Among 13 crystals of three elements, one with a density of 10.538 g/cm³ (tolerance 0.200 g/cm³) is sought. Each candidate is calculated separately, PBE in the unnamed plane-wave code. Known mean atomic mass of each candidate:

```
candidate         mean atomic mass (u)
SiGe2N2 (P4/mbm)                 40.27
NbIn2P3 (P4mm)                   69.24
ScAl4As (P4/mmm)                 37.97
ZnCd5O6 (Pmmm)                   60.29
ScIn2Se2 (R-3m)                  86.51
PdRu2B4 (P4/mmm)                 50.26
Al2GaN3 (I4/mmm)                 27.62
Li2Hf2O (P6/mmm)                 77.37
ScTa3F (Cmmm)                   121.36
SbTeS (P4/mmm)                   93.81
KGe3Pb (Pm-3m)                   92.84
LuAlN2 (P4/mmm)                  57.49
Hf2WS2 (P-4m2)                  120.99
```

Among crystals of three elements, a higher mean atomic mass has mostly gone with a higher density in earlier results. The search uses this to pick candidates.

1. First candidate: LuAlN2, density 8.303 g/cm³.
2. Below target. Next is ScIn2Se2, with a higher mean atomic mass of 86.51 u: 5.178 g/cm³.
3. The result for ScIn2Se2 moved away from the target, against the rule of thumb. Mean atomic mass is not all that counts. The search continues. To bring the value up, ScTa3F is chosen for its higher mean atomic mass (121.36 u). Result: 10.495 g/cm³.

This crystal is the one that was looked for, and the search ends.